I want to find which of the 12 crystals that contain indium reaches a formation energy of -0.197 eV/atom, within 0.030 eV/atom. To answer this I calculate one candidate at a time with PBEsol in VASP 6.6.1.

From earlier calculations I already have the mean nearest-neighbour distance of every candidate. They are listed here.

| candidate | mean nearest-neighbour distance (Å) |
|---|---|
| Sc4AlInN6 (Pm) | 2.19 |
| InPd2Sb (Pmn2_1) | 2.67 |
| InAu2PdSn4 (P2/m) | 2.74 |
| In6As5N (P31m) | 2.43 |
| Al2GaInSeS5 (Pm) | 2.30 |
| Al2In3BN6 (P31m) | 1.82 |
| Al2In4Sb2AsP3 (Cm) | 2.52 |
| Ga4InAsP4 (I-4) | 2.38 |
| GaInSb2 (Cc) | 2.69 |
| AlIn4SbAs2P2 (C2) | 2.51 |
| Al5InAs5P (Cm) | 2.44 |
| Al4Ga5InSb10 (Pm) | 2.66 |

My choice follows a trend from earlier results for crystals that contain indium: a larger mean nearest-neighbour distance mostly means a higher formation energy. For Al2GaInSeS5, the first candidate, I get -0.758 eV/atom. Since the result is below the target, I picked a crystal with a larger mean nearest-neighbour distance: Al4Ga5InSb10, at 2.66 Å. It gives -0.098 eV/atom. That is too high, so the next candidate should have a smaller mean nearest-neighbour distance. I chose Al2In4Sb2AsP3, whose mean nearest-neighbour distance is 2.52 Å. It gives -0.206 eV/atom. That matches the target of -0.197 eV/atom, and the search ends after three runs.